Which of 11 crystals of space group Pmm2 has a volume per atom of 8.922 Å³, within 0.500 Å³? We calculate the volume per atom for one candidate at a time with PBEsol in GPAW. Candidates and their known mean atomic mass:

| candidate | mean atomic mass (u) |
|---|---|
| AlGa3As2P2 | 55.99 |
| TiNbW2C4 | 69.56 |
| Cu3SbP | 68.67 |
| TiVN2 | 31.71 |
| InCuSeS | 72.35 |
| Cu3Ag3SnBi | 105.24 |
| Cd2Hg2Te2SeS | 124.03 |
| TaSi3Ge3C | 61.89 |
| CoNiSiGe | 54.59 |
| CuIrW2 | 155.86 |
| Rb2TaNbO6 | 54.08 |

In earlier results for crystals of space group Pmm2, the mean atomic mass and the volume per atom mostly rise together. A higher mean atomic mass points to a larger volume per atom. This guides the search.

Candidate 1 is AlGa3As2P2, with a result of 21.766 Å³. This is too high. So a crystal with a lower mean atomic mass is next: TiVN2, with 31.71 u. It gives 8.992 Å³. The search is complete. This is the crystal it was looking for.